Sought: a crystal, out of 11 crystals of space group Pmmm, whose volume per atom is within 0.70 Å³ of 13.46 Å³. Method: PBE. Program: the unnamed code. One candidate per run. The following table gives the mean atomic mass, known beforehand, for every candidate.

| candidate | mean atomic mass (u) |
|---|---|
| TaAlB4 | 41.9 |
| ZrVSi2 | 49.6 |
| Zn4Ni2PdPt | 85.1 |
| TaCoSi2 | 74.0 |
| MnCdTe2 | 105.6 |
| Cr3FeC4 | 32.5 |
| KLiPdBr4 | 67.4 |
| MnMoB4 | 32.4 |
| Mn2PdPt | 102.8 |
| ZrHfTa2O8 | 63.3 |
| MnCoNiPd | 69.7 |

Trend for crystals of space group Pmmm from earlier results: higher mean atomic mass, mostly larger volume per atom. The search follows this trend. Mn2PdPt is taken first. Result: 14.70 Å³. This is too high, so a crystal with a lower mean atomic mass is next: Zn4Ni2PdPt, with a mean atomic mass of 85.1 u. It gives 13.35 Å³. This crystal satisfies the tolerance for the target value 13.46 Å³, which ends the search after two runs.